The task is to find the biaxial strain in the (001) plane at which BaAl2In2 (Imm2) has a volume per atom of 26.5 Å³, to within 0.1 Å³. Calculations with PBEsol, run in GPAW, are used for this. Only the settings 0, +1.2, +2.4 and +3.6 % can be computed.

Starting at 0 %, the calculation gives 25.8 Å³. The value so far is too low. Since stretching a crystal usually gives it more volume, the next setting is +1.2 %, which gives 26.2 Å³. A linear estimate gives about +2.1 %. The next run uses the nearest available setting, +2.4 %, and yields 26.5 Å³. This agrees with the target of 26.5 Å³ to within the tolerance, which ends the search after three runs.